Target for GaBP2 (P3m1): a mean nearest-neighbour distance of 2.0829 Å, within 0.0010 Å. I change the strain along [0001] under uniaxial stress and calculate each setting with PBE in Quantum ESPRESSO 7.5. Runs are possible at -2, -1, 0, +1 and +2 % and at no other setting.

First setting tried: 0 %. Result: 2.0894 Å. So far the result is too high. I know that stretching a crystal usually moves its atoms apart, so the next setting to try was −2 %. It gave 2.0760 Å.

By a straight line through the last two results, the target lies at about −1.0 %. I ran the nearest setting, −1 %, and got 2.0826 Å. Close enough to 2.0829 Å. Search done.